To find the pressure at which ZrTi (CsCl type) has a density of 6.011 g/cm³, within 0.040 g/cm³, a series of PBEsol calculations was run in SIESTA. Only the settings 0, 5, 10 and 15 GPa were available for the runs.

A first calculation at 5 GPa returns 6.277 g/cm³. At this point the result is too high. It is known that pressure raises the density. This points the search toward 0 GPa, where the value is 6.002 g/cm³. That value is close enough to the target of 6.011 g/cm³, and no further runs are needed. If one interpolates between the runs, 6.011 g/cm³ is obtained exactly at approximately 0.16 GPa.